### Search over biaxial strain in the (001) plane for a chosen mean nearest-neighbour distance of CrCoAs (P4/nmm)

For CrCoAs (P4/nmm), the biaxial strain in the (001) plane that gives a mean nearest-neighbour distance of 2.349 Å, within 0.001 Å, is sought with LDA calculations in VASP 6.6.1. Available settings for runs: 0, +1.5, +3 and +4.5 %, and none in between.

The first run, at 0 %, gives 2.335 Å. So far the result is too low, and stretching a crystal usually moves its atoms apart. The search therefore moves to +3 %: 2.344 Å.

A straight line through the last two runs reaches the target at about +4.7 %. The nearest available setting, +4.5 %, gives 2.349 Å. With 2.349 Å at +4.5 %, the target of 2.349 Å is met after three runs.

The runs above, in sequence:

<table>
<tr><th>strain (%)</th><th>mean nearest-neighbour distance (Å)</th></tr>
<tr><td>0</td><td>2.335</td></tr>
<tr><td>3</td><td>2.344</td></tr>
<tr><td>4.5</td><td>2.349</td></tr>
</table>